The volume per atom of GaIn3SbP3 (R3m) should come to 24.928 Å³, within 0.030 Å³. I searched for the biaxial strain in the (0001) plane that does this, using LDA in VASP 6.6.1. Keep in mind that the settings are limited to -1.5, -1, -0.5 and 0 %.

I began with a run at −0.5 %. It came out at 25.270 Å³.

So far the value is too high. Since stretching a crystal usually gives it more volume, the next setting should be −1 %. It gives 25.099 Å³.

Drawing a straight line through the last two points gives about −1.50 %. The closest I could run was −1.5 %, which gave 24.931 Å³.

This lies within the tolerance of the target. The search took three runs.